This entry searches 14 crystals of space group P-3m1 that contain tellurium for a shear modulus of 26.17 GPa within 0.90 GPa. Each candidate is calculated in turn with PET-OMat-S in UPET. The following values of mean nearest-neighbour distance come from earlier calculations on the candidates.

```
candidate   mean nearest-neighbour distance (Å)
W5Te8                                    2.7285
Ni5Te8                                   2.6074
CdPb2Te2Se                               3.0962
Mn3CoTe4                                 2.7588
FeAuTe2                                  2.6914
Cd2SnTe2Se                               3.0135
Sm2TeS2                                  2.8760
Hg2SnTe2Se                               3.0275
Mg3TeSe2                                 2.8145
ZrPdTe4                                  2.8145
MgPb2Te2Se                               3.0611
CrPtTe2                                  2.8118
Ni2TeSe                                  2.5620
Zn2SnTe2Se                               2.8759
```

The candidates are crystals of space group P-3m1 that contain tellurium. Earlier results for crystals of space group P-3m1 that contain tellurium indicate that a larger mean nearest-neighbour distance mostly comes with a lower shear modulus, and this guides which candidate is tried.

Starting with Zn2SnTe2Se, the calculated shear modulus is 19.91 GPa.

The next candidate, Mn3CoTe4, has a smaller mean nearest-neighbour distance of 2.7588 Å and gives 25.55 GPa.

This crystal is the one that was looked for. No further candidates are checked.